## Finding a crystal with a set volume per atom among crystals of space group P6/mmm that contain antimony

Among 10 crystals of space group P6/mmm that contain antimony, one with a volume per atom of 23.343 Å³ is sought. The tolerance is 0.300 Å³. Calculations use r2SCAN in VASP and cover one candidate per run.

The table lists the known mean atomic mass of each candidate.

| candidate | mean atomic mass (u) |
|---|---|
| FeSb | 89 |
| InSb2 | 119 |
| BaSb2 | 127 |
| ZnSb | 94 |
| PbSb | 164 |
| Sb | 122 |
| TlSb2 | 149 |
| SnSb | 120 |
| SiSb | 75 |
| GaSb | 96 |

For crystals of space group P6/mmm that contain antimony, earlier results link the mean atomic mass to the volume per atom. A higher mean atomic mass mostly means a larger volume per atom. Candidates are chosen accordingly.

1. The first calculation is for Sb. The result is 28.698 Å³.
2. Too high. The next pick is ZnSb, whose mean atomic mass is lower, at 94 u. It gives 23.484 Å³.

ZnSb gives 23.484 Å³. This is close enough to 23.343 Å³. In total, two runs were made.